We search for the strain along [001] under uniaxial stress at which the effective hole mass of YAlGa2N4 (I-4) reaches 1.755 mₑ within 0.006 mₑ, computing each run with r2SCAN in VASP 6.6.1. Runs are possible only at -1.6, -0.8, 0, +0.8 and +1.6 %, and the search therefore stays within this set.

We begin with a run at -1.6 %. It gives 1.678 mₑ.

The first run uses the outermost setting and returns a value that is too low, so every remaining candidate lies on one side of it. The next run uses 0 % and gives 1.742 mₑ.

Since the last step helps but does not reach the target, we move on to +0.8 % and find 1.774 mₑ.

No setting meets the tolerance. The results for 0 % and +0.8 %, which are neighbours, bracket the target of 1.755 mₑ. We report 0 %, with 1.742 mₑ, as the closest, and linear interpolation places the target near +0.32 %.